# Search among crystals of four elements for a given shear modulus

I am looking for a crystal among 10 crystals of four elements whose shear modulus is 21.83 GPa, give or take 2.00 GPa. Each candidate is calculated separately with SevenNet-l3i5+D3(BJ) in SevenNet.

Earlier calculations give the volume per atom for each candidate, as follows.

```
candidate,structure,volume per atom (Å³)
AlGa2InO6,P-3m1,10.8
ScAl2InO6,R3,10.1
MgZn3HgS5,R3m,21.3
AlInPO5,P1,11.8
Mo4TeSe6S,Pm,20.2
Li2TaNbO6,P4mm,12.7
BaSrSO,R3m,23.9
Li4TaNb3O12,R3,10.7
Cd3HgTe2Se2,P3m1,31.8
La2ScAlO6,P4/mmm,12.1
```

Earlier results for crystals of four elements show that those with a larger volume per atom mostly have a lower shear modulus. This relation guides the choice among the candidates. The first candidate is Cd3HgTe2Se2, with a shear modulus of 10.03 GPa. That is too low, so the next candidate should have a smaller volume per atom. I chose MgZn3HgS5, whose volume per atom is 21.3 Å³. It gives 21.12 GPa. This crystal meets the criterion, so I stopped after two runs.